Searching crystals that contain lanthanum for a wanted minimum direct gap

The question here is which of 12 crystals that contain lanthanum reaches a minimum direct gap of 1.97 eV, give or take 0.07 eV. We calculated the minimum direct gap one candidate at a time, using AM05 in Quantum ESPRESSO. For the crystal structures we relied on a previous relaxation done with r2SCAN.

The table below lists the mean atomic mass of each candidate, which we already know.

| candidate | structure | mean atomic mass (u) |
|---|---|---|
| LaYO3 | C2/m | 55.16 |
| LaMgScO4 | I4mm | 38.88 |
| La2SO2 | P-3m1 | 68.38 |
| LaSO | Cmce | 62.32 |
| LaTaSiGeO8 | I-4m2 | 45.71 |
| LaCuO2 | R-3m | 58.61 |
| La2ScAlO6 | P4/mmm | 44.58 |
| LaCuSO | P4/nmm | 62.63 |
| La2ScAlO6 | Fm-3m | 44.58 |
| La2Te2S | P-3m1 | 113.02 |
| La2ScGaO6 | Fm-3m | 48.85 |
| LaSeO | Cmce | 77.96 |

Among crystals that contain lanthanum, earlier results show that a smaller minimum direct gap is mostly found where the mean atomic mass is higher. This guided our choice.

The first candidate is LaCuSO, and its minimum direct gap comes out as 1.63 eV.

That falls short of the target. Moving to a lower mean atomic mass, we tried LaYO3 at 55.16 u, which gives 4.15 eV.

From a straight line through the last two results, the target lies at a mean atomic mass of about 61.62 u. The nearest candidate left is LaSO, with 62.32 u, giving 1.94 eV.

Since this is within the tolerance of the target, we can stop here.